Screening crystals that contain titanium by mean nearest-neighbour distance

Among 12 crystals that contain titanium, I search for a mean nearest-neighbour distance of 1.81 Å within 0.03 Å, using SCAN in VASP 6.6.1 for one candidate after another.

For all candidates, the mean atomic mass is known in advance:

\begin{tabular}{lrr}
\hline
candidate & structure & mean atomic mass (u) \\
\hline
TiRu & CsCl type & 74.5 \\
HfTiCN & R3m & 63.1 \\
TiNbAl6 & Cmmm & 37.8 \\
LaTiAl2O6 & P-3m1 & 33.7 \\
Mg4TiSiO8 & F-43m & 21.5 \\
TiCO4 & Cmmm & 20.6 \\
SrTiAl2O6 & I-42m & 28.5 \\
ZrHfTiGeO8 & I-4 & 43.2 \\
TiCrC & R3m & 37.3 \\
BaTiO3 & cubic perovskite & 46.6 \\
TiAlCoAg & P4mm & 60.4 \\
TiN & R3m & 30.9 \\
\hline
\end{tabular}

For crystals that contain titanium, a higher mean atomic mass has mostly gone with a larger mean nearest-neighbour distance in earlier results, and this guided my choice. I start with TiRu, whose mean nearest-neighbour distance comes out at 2.65 Å. Since the value is above the target, I choose TiN, whose mean atomic mass is lower at 30.9 u. Its result is 2.09 Å. That is too high, so I take a crystal with a lower mean atomic mass next: TiCO4, with 20.6 u. It gives 1.70 Å. Drawing a straight line through the last two results, I expect the target at a mean atomic mass of about 23.5 u. Mg4TiSiO8, with 21.5 u, is nearest and gives 1.83 Å. So this crystal is the one I was looking for, found after four runs.